Tuning the lattice parameter a of Cu7Ag (P-6m2) by pressure

Here the pressure is varied until the calculated lattice parameter a of Cu7Ag (P-6m2) lies within 0.01 Å of 4.04 Å. All runs use PBEsol in VASP. Runs are possible only at the following settings: 0, 3, 6, 9 and 12 GPa.

Starting at 3 GPa, the workflow obtains 4.07 Å. The latest result is too high. The next setting is taken from the side indicated by the fact that pressure usually shortens the lattice parameters, so the search proceeds to 9 GPa, where the value is 4.02 Å. A linear estimate based on the last two runs gives about 6.6 GPa, and the run at the nearest available setting, 6 GPa, results in 4.04 Å. This meets the target within the allowed tolerance, and the search ends with three runs in total.